Which of 15 crystals that contain indium had a shear modulus of 72 GPa, within 1 GPa? To find out, we calculated the shear modulus of one candidate at a time, using PBEsol in GPAW. The following table shows the volume per atom for each candidate, taken from earlier calculations.

| candidate | structure | volume per atom (Å³) |
|---|---|---|
| Al2InSb3 | Imm2 | 30.67 |
| InB2Sb2As | Imm2 | 20.56 |
| InAlN2 | P3m1 | 12.90 |
| CuInS2 | P-4m2 | 20.82 |
| Al2In2Sb3P | Pmm2 | 29.06 |
| Al2GaInSb4 | P3m1 | 30.19 |
| In2Pt | antifluorite | 21.44 |
| Al2InSb3 | I-4m2 | 30.71 |
| In3As2N | I-4m2 | 23.16 |
| Al2InSbAs2 | I-4m2 | 26.57 |
| In3AuP2Te2 | P-4m2 | 28.75 |
| ScIn3 | Cu3Au type | 21.87 |
| AlIn3As4 | Pmm2 | 26.64 |
| NaInTe2 | R-3m | 29.49 |
| In4Sb3P | P-43m | 31.82 |

We used a trend seen in earlier results for crystals that contain indium: those with a larger volume per atom mostly had a lower shear modulus. This guided which candidate we picked.

We began with Al2InSbAs2 and obtained a shear modulus of 31 GPa.

Since the value was too low, the next candidate needed a smaller volume per atom. We took InAlN2 (12.90 Å³), which gave 72 GPa.

Since this matched the target of 72 GPa closely enough, we had found the crystal we wanted.